Calculations with LDA in CP2K 2026.2 are used to find the share of Te replaced by S at which Hg4Te3Se (Pmm2) has a volume per atom of 29.9 Å³, within 0.3 Å³. Calculations can be carried out at 0, 33.3, 66.7 and 100 % and at no other settings.

The initial calculation is performed at 0 % and yields 32.4 Å³. 66.7 % was chosen next and gave 27.7 Å³. It was selected because the first run, made at an extreme setting, gave a value that was too high, which leaves only the settings on one side. The last two runs, joined by a straight line, point to about 35 %. The nearest setting that can be used is 33.3 %, where 29.9 Å³ is found. The result is close enough to 29.9 Å³, so the search is ended. In total, three runs were made.